The target is a Fermi velocity of 6.55 ×10⁵ m/s for SnTeSe (P3m1), with an accepted deviation of 0.02 ×10⁵ m/s. The required strain along [1-100] under uniaxial stress is found from a series of PBE+D3(BJ) calculations in GPAW 26.7.0. No setting other than -2.25, -1.5, -0.75 and 0 % can be used in a run.

A first calculation at 0 % yields 6.92 ×10⁵ m/s.

With the first run made at a limit of the range and its value too high, settings on only one side are left for consideration. −1.5 % is selected next. The result is 6.72 ×10⁵ m/s.

A linear estimate places the target at about −2.77 %. Since −2.25 % is the nearest setting available, the next run is made there, with a result of 6.56 ×10⁵ m/s.

With this result inside the tolerance, the search is complete after three runs.